Search for the biaxial strain in the (110) plane that gives KLaSn2O6 (P4/mmm) a target mean nearest-neighbour distance

At which biaxial strain in the (110) plane does KLaSn2O6 (P4/mmm) have a mean nearest-neighbour distance of 2.1986 Å? A deviation of up to 0.0020 Å is accepted. The search uses PET-OMat-S calculations run in UPET 0.3.1. No runs can be made at settings other than -1, 0, +1 and +2 %.

A first run at +2 % gives 2.2294 Å. Status: the value is too high. Known relation: stretching a crystal usually moves its atoms apart. Next setting: +1 %. Result: 2.2201 Å. Drawing a straight line through the last two runs puts the target at about −1.3 %. The run is made at −1 %, as close as possible. It gives 2.1973 Å. The tolerance is met. The search concludes with three runs in total.